Which of 14 crystals of two elements has a maximum zone-centre phonon frequency without LO shift of 241 cm⁻¹, within 10 cm⁻¹? I calculated the maximum zone-centre phonon frequency without LO shift for one candidate at a time, using r2SCAN in the unnamed code.

Earlier calculations already give the mean nearest-neighbour distance of every candidate. They are listed below.

```
candidate,structure,mean nearest-neighbour distance (Å)
SrCl2,Pnnm,2.8972
HfSe2,I-42d,2.5149
WMo,CsCl type,2.7356
Ta3W2,Fmmm,2.7507
GaAs,NiAs type,2.6740
TiMo,CsCl type,2.7306
TaN,wurtzite,1.9615
BaSn3,Cu3Au type,3.5132
Cr3Si,Pm-3n,2.3060
Ge3P4,P31c,2.3255
Hf2Ni,antifluorite,2.6765
GeSn3,P-4m2,2.7227
AgSb,WC type,3.0174
PdTe,NiAs type,2.8092
```

The choice of candidates rests on earlier results for crystals of two elements: those with a larger mean nearest-neighbour distance mostly have a lower maximum zone-centre phonon frequency without LO shift.

The search begins with GaAs, whose maximum zone-centre phonon frequency without LO shift is 161 cm⁻¹. Below the target. HfSe2 has a smaller mean nearest-neighbour distance, 2.5149 Å, and gives 241 cm⁻¹. So this crystal is the one that was wanted, and no further candidates need to be checked.